Screening crystals of four elements for a target effective electron mass

Among 10 crystals of four elements, the aim is to find one whose effective electron mass is 1.160 mₑ, within 0.040 mₑ. Each candidate is calculated in turn with r2SCAN+rVV10 using VASP. Structural relaxation was done beforehand with r2SCAN, a different method from that of the calculations themselves.

Earlier calculations give the minimum direct gap of each candidate, as listed below.

```
candidate           minimum direct gap (eV)
ZrGe3Sn2O9 (Cmmm)                      1.96
La2YAlO6 (C2/m)                        4.69
Cd5TeSe2S2 (I-4m2)                     0.87
ZrSi2GeO8 (P3m1)                       4.65
Zr2As3S12N (Pm)                        1.36
ZnGa4CdSe8 (C2)                        1.89
Sr3ZrSn2O9 (Cmmm)                      3.73
ScAlIn2N4 (I-4m2)                      1.66
Ca2ZrTiO6 (P4/mmm)                     2.96
TaVAl2O8 (P2)                          2.13
```

Among crystals of four elements, a larger minimum direct gap has mostly gone with a larger effective electron mass in earlier results, and the search uses this as a guide. The calculation for Sr3ZrSn2O9, the first candidate, gives 0.329 mₑ. That is too low, so a crystal with a larger minimum direct gap comes next: La2YAlO6, whose minimum direct gap is 4.69 eV. It gives 1.146 mₑ. Since the value is within the tolerance, this crystal is the answer, and no further crystals need to be checked.